Which of 10 films with (11-20) faces has an ionisation energy of 4.76 eV, to within 0.09 eV? To answer this, candidates are calculated one after another with LDA in VASP 6.6.1. Prior to these calculations, all structures were relaxed with PBEsol. Values of the band gap from earlier calculations are listed below for all candidates.

| candidate | crystal structure | film | band gap (eV) |
|---|---|---|---|
| GaAlN2(11-20) | P3m1 | 4.7 Å | 1.561 |
| AlIn2AsP2(11-20) | P3m1 | 6.1 Å | 0.498 |
| Ga5In3Bi2N10(11-20) | – | 8 Å, Bi at the surface | 1.428 |
| Si(11-20) | P6_3/mmc | 7.6 Å, H-capped | 1.571 |
| AlCuO2(11-20) | P6_3/mmc | 7.1 Å | 1.563 |
| InBP2(11-20) | R3m | 5.4 Å | 0.177 |
| GaSb(11-20) | wurtzite | 12.9 Å | 0.629 |
| Ge3TeSeS(11-20) | P3m1 | 5.9 Å | 0.478 |
| AlInO3(11-20) | R3c | 10.3 Å | 1.824 |
| AlGaO3(11-20) | R-3 | 7.3 Å | 2.292 |

The choice of candidates is guided by earlier results for films with (11-20) faces, in which a larger band gap mostly accompanies a higher ionisation energy.

The search begins with Ga5In3Bi2N10(11-20), which gives 4.95 eV. As the result exceeds the target, the next candidate should have a smaller band gap. GaSb(11-20), at 0.629 eV, is chosen and yields 4.80 eV. It is thus the crystal that was sought, and the search ends here.